### A worked search: matching a target density among crystals of three elements

The task is to pick, from 10 crystals of three elements, the one whose density is 2.610 g/cm³ within 0.090 g/cm³. We work through the candidates one by one, using r2SCAN in VASP 6.6.1. Before starting, it helps to list what we already know: the mean atomic mass of every candidate.

```
candidate     structure  mean atomic mass (u)
NaSnN            P6_3mc                    52
Al5GaP6              Cm                    33
Mg3Te2Se           P3m1                    68
Li2CrSe2          P-4m2                    45
In2TeSe            R-3m                   109
AlInP2            I-42d                    51
LiAlSn     half-Heusler                    51
YAgO2          P6_3/mmc                    57
Ca3Te2Se          P-6m2                    76
Al3SbAs2          I-4m2                    59
```

Earlier results for crystals of three elements show that those with a higher mean atomic mass mostly have a higher density. We can use this to guide our choice.

1. We start with LiAlSn. The calculation gives 3.863 g/cm³.
2. To bring the value down toward the target, we try Al5GaP6, with a lower mean atomic mass of 33 u. The result is 2.643 g/cm³.

This lies within the tolerance, so the search ends with this crystal.